Sought: the thickness of a film with (10-10) faces at which ZnTe (wurtzite) has a minimum direct gap of 2.57 eV, within 0.03 eV. Calculations with HSE06@PBE in GPAW. Prior structure relaxation: PBEsol. Runs are possible only at 3.7, 7.4, 11.1 and 14.8 Å.

First run at 7.4 Å gives 2.63 eV. Too high, direction unknown from one run. Second run at 3.7 Å gives 3.08 eV. Wrong way. Run at 14.8 Å on the opposite side gives 2.48 eV. The target lies between the results at 7.4 Å and 14.8 Å, so next 11.1 Å: 2.56 eV. That matches 2.57 eV within tolerance, and the search stops here, after four runs.

All runs, in the order made:

| thickness (Å) | minimum direct gap (eV) |
|---|---|
| 7.4 | 2.63 |
| 3.7 | 3.08 |
| 14.8 | 2.48 |
| 11.1 | 2.56 |